Here is the question. Which of these 12 crystals that contain aluminium has a minimum direct gap of 1.9 eV, within 0.1 eV? We calculate the minimum direct gap one candidate at a time, with PBEsol+D3(BJ)-ATM in the unnamed code.

Each candidate comes with a known mean atomic mass. The table shows these values.

```
candidate           mean atomic mass (u)
AlAs (zinc blende)                 50.95
YAlO3 (I4/mcm)                     32.78
AlGaIn2S6 (P-6m2)                  51.87
YAlO3 (R-3c)                       32.78
AlSb (zinc blende)                 74.37
Al4GaAs4P (R3m)                    50.83
Al3AsP2 (P3m1)                     36.30
LiAlO2 (R-3m)                      16.48
Al2AsP (P3m1)                      39.96
LiAlO2 (P4_12_12)                  16.48
YAlO3 (Imma)                       32.78
AlGaIn2O6 (P-6m2)                  42.23
```

Here is a rule of thumb for crystals that contain aluminium. When the mean atomic mass is higher, the minimum direct gap is mostly smaller. Earlier results support this, and we use it to choose. We calculate YAlO3 (I4/mcm) first and get 3.6 eV. The value is above the target. Next comes a crystal with a higher mean atomic mass: Al4GaAs4P, at 50.83 u. Its result is 1.5 eV. The result is too low, so the next mean atomic mass should be lower. Al2AsP has 39.96 u. It gives 1.9 eV. That is close enough to the target. This crystal is the one, and it took three runs to find.